## Thickness of a film with (010) faces as a control on the density of states near the Fermi level of TiNi (P2_1/m)

This section traces a search for the thickness of a film with (010) faces at which the density of states near the Fermi level of TiNi (P2_1/m) equals 1.021 states/eV per atom, within 0.010 states/eV per atom, based on PBEsol calculations performed in VASP. Calculations are available only at the following settings: 6, 8, 9.9 and 11.9 Å.

Starting at 11.9 Å, the result is 0.986 states/eV per atom.

With the extreme setting already giving too low a value, the search can only proceed in one direction. The next run therefore uses 9.9 Å, and the value it gives is 1.015 states/eV per atom. This meets the target of 1.021 states/eV per atom within the tolerance, which concludes the search after two runs.